A crystal with a chosen band gap among crystals that contain oxygen

Among 13 crystals that contain oxygen, which one has a band gap of 1.531 eV to within 0.200 eV? I find out by calculating candidates one by one with PBEsol+D3, in GPAW. The structures used here had been relaxed beforehand with PBEsol, not with the method of the calculations themselves. Known beforehand is the mean atomic mass of each candidate. It is listed here.

| candidate | structure | mean atomic mass (u) |
|---|---|---|
| SnSiO4 | P2_12_12 | 35 |
| GaCuO2 | R3m | 41 |
| Al3InCd2O8 | Cm | 39 |
| Zn4TeO7 | F-43m | 42 |
| Ba2LiSbO4 | P4/mmm | 58 |
| Ga2O3 | Cmcm | 37 |
| MgAlGaO4 | Imma | 26 |
| Si3GeO8 | Immm | 24 |
| Mg4ZnCdO6 | P2/m | 31 |
| In2Ge2O7 | C2/m | 44 |
| ZnSiO3 | R32 | 28 |
| CdCO3 | R-3c | 34 |
| MgAl2O4 | spinel | 20 |

Earlier results for crystals that contain oxygen show that those with a higher mean atomic mass mostly have a smaller band gap, and I use this to guide the choice.

Beginning with Si3GeO8, I get 3.622 eV. The value exceeds the target. Next comes Ga2O3, with a higher mean atomic mass of 37 u, and it gives 1.415 eV. This crystal meets the target of 1.531 eV, so the search ends here.